## A wanted effective hole mass for Sc2Ge2Te5 (P-3m1): finding the right pressure

At which pressure does the effective hole mass of Sc2Ge2Te5 (P-3m1) come to 0.21 mₑ, within 0.02 mₑ? This is found out here by a series of calculations with GLLB-SC, carried out in GPAW 26.7.0. For the relaxation of the crystal structures, which was done before these calculations, rev-vdW-DF2 had been used. Runs are restricted to a fixed set of settings, namely 0, 2, 4, 6 and 8 GPa.

The search is started at 0 GPa, where 0.54 mₑ is obtained.

The first run was made at an end of the range, and the value obtained was too high. Only the settings on one side therefore remain, so 4 GPa is tried next. It gives 0.21 mₑ. This is within the tolerance, so the search is complete.